**Finding the pressure that gives FeCoPt (Imm2) a desired lattice parameter a**

For FeCoPt (Imm2), we searched for the pressure that brings the lattice parameter a to 2.5679 Å, allowing a deviation of 0.0020 Å, using EAM as implemented in LAMMPS 22 Jul 2025. Runs are available at 0, 2, 4 and 6 GPa and at no other settings.

A first run at 0 GPa returns 2.5721 Å. The value so far is too high. Since pressure usually shortens the lattice parameters, the next run moved to 2 GPa, which gave 2.5626 Å. None of the settings gives a result within the tolerance. The target, 2.5679 Å, falls between the results for 0 GPa and 2 GPa, which sit next to each other in the list. Of these, 0 GPa comes closer, with 2.5721 Å, while a straight-line estimate between the two gives about 0.9 GPa.